### Finding a crystal with a chosen mean nearest-neighbour distance among crystals of space group Cmcm

This search looks among 10 crystals of space group Cmcm for one whose mean nearest-neighbour distance is 1.7665 Å within 0.0500 Å, calculating candidates one by one with PBE in VASP 6.6.1.

The following table collects the mean atomic mass, which is known in advance for all candidates.

```
candidate  mean atomic mass (u)
InCd2C                       88
SrMg2                        45
VCrO4                        28
Ag2SiO3                      49
FePO4                        25
AgAu2                       167
YTlGe                       122
LuRe2SiC                    117
Hf2Ag                       155
Li2AgBi                      83
```

The choice of candidates was guided by earlier results for crystals of space group Cmcm, in which a higher mean atomic mass mostly came with a larger mean nearest-neighbour distance.

Starting with YTlGe, the calculated mean nearest-neighbour distance is 3.0201 Å. The result is above the target, so FePO4, with a lower mean atomic mass of 25 u, is calculated next and gives 1.6105 Å. Following a linear estimate of about 36 u for the mean atomic mass, we choose VCrO4, the closest remaining candidate at 28 u, and obtain 1.7651 Å. Since this result lies within the tolerance, the crystal is the one sought, and no further candidates were needed.